Calculations with PBEsol in the unnamed plane-wave code determine the biaxial strain in the plane normal to [001] at which the band gap of BN (P6_3/mmc) comes to 3.96 eV, within 0.01 eV. The available settings are limited to 0, +0.6, +1.2, +1.8 and +2.4 %.

Starting at 0 % gives a value of 4.08 eV. The starting setting lay at the limit of the range, and its value exceeded the target. All remaining candidates lay on one side of it. +0.6 % was tried next and gave 4.05 eV. By a straight line through the two latest values, the target lies at about +2.40 %. At +2.4 %, the nearest setting, the result is 3.96 eV. This lies within the tolerance of the target, so the search ends.